For Hf4CN3 (Cmmm), I searched for the share of Hf replaced by Zr that sets its lattice parameter b to 9.140 Å, within 0.006 Å, using PET-OMAD-S in UPET 0.3.1. I could only run the calculations at 0, 25, 50, 75 and 100 %, so the answer has to come from those settings.

I began with 50 %, which gives 9.109 Å. The value is below the target. With only one point I cannot yet tell the direction, so my second run is at 25 %, giving 9.080 Å. A straight line through the last two runs reaches the target at about 77 %. The nearest setting available is 75 %, and it gives 9.137 Å. That result lies within the tolerance, so three runs were all it took.